## A target formation energy among crystals that contain indium

Here's a search through 10 crystals that contain indium for a formation energy of -0.2017 eV/atom (tolerance 0.0500 eV/atom). Each formation energy is a PBE calculation in GPAW 26.7.0, done one candidate at a time. Known mean atomic mass for all candidates:

| candidate | structure | mean atomic mass (u) |
|---|---|---|
| Al5In3N8 | Cm | 36.96 |
| YSc2InN4 | Cmmm | 43.71 |
| Sc2AlInN4 | Cmmm | 35.97 |
| In2Au3Pb | C2 | 171.29 |
| In2Au | R3m | 142.20 |
| GaIn2As3 | I-4m2 | 87.35 |
| InAuTe2 | P3m1 | 141.75 |
| InCuO2 | P3m1 | 52.59 |
| Cs2YInBrCl5 | I4mm | 72.67 |
| GaIn4Sb2As3 | Cm | 99.73 |

What helps here is that, in earlier results for crystals that contain indium, a higher mean atomic mass has mostly come with a higher formation energy. So the mean atomic mass can guide which one to check.

The first candidate is Sc2AlInN4, and its formation energy comes out at -1.0542 eV/atom. That's too low, so next is a crystal with a higher mean atomic mass: GaIn4Sb2As3, at 99.73 u. It gives -0.1933 eV/atom. It's within the tolerance, so this is the one. Total: two runs.